### Finding the pressure that gives Cd5SeS4 (R3m) the wanted lattice parameter c

We want to know at what pressure the lattice parameter c of Cd5SeS4 (R3m) comes to 51.311 Å, give or take 0.080 Å. To find out, we run PBE in VASP. You can pick from 0, 2, 4 and 6 GPa, and no other settings are possible for the runs.

At 0 GPa, our first calculation gives 51.874 Å. It helps to remember that pressure usually shortens the lattice parameters. Our value is too high, so 4 GPa is the next setting on the right side, and it gives 50.753 Å. Fitting a straight line to the last two points gives about 2.0 GPa. The closest setting we can use is 2 GPa, with a result of 51.269 Å. This is within the tolerance of the target, so the search stops here.